Among 8 crystals of space group Pmmm that contain iridium, we look for one whose Debye temperature lies within 4 K of 373 K. The calculations use MACE at the MACE-MPA-0 level, one candidate at a time.

Each candidate's mean nearest-neighbour distance has already been calculated. The values are summarised in the table below.

```
candidate	mean nearest-neighbour distance (Å)
Al6Cu5Ir	2.578
NiIr3Si8	2.414
Ni2CuIr	2.576
FeNiPdIr	2.629
CoIrRuW	2.663
NbCoIrRu	2.694
TaCoIrRu	2.697
Fe3Ni5Pt3Ir	2.563
```

Among crystals of space group Pmmm that contain iridium, a larger mean nearest-neighbour distance has mostly gone with a higher Debye temperature in earlier results. The search uses this to decide which candidate to try. The search starts with Ni2CuIr. Its Debye temperature comes out at 381 K. As the value exceeds the target, a crystal with a smaller mean nearest-neighbour distance is chosen next. This is Fe3Ni5Pt3Ir, at 2.563 Å, and the result is 380 K. The result lies above the target. We therefore move to a smaller mean nearest-neighbour distance and try NiIr3Si8 (2.414 Å), which gives 287 K. The search ends here without a match. On the basis of the results so far and the rule guiding the search, the wanted crystal should have a mean nearest-neighbour distance between 2.414 Å and 2.563 Å, but none of the candidates not yet calculated falls in that range. The closest result was that of Fe3Ni5Pt3Ir, at 380 K.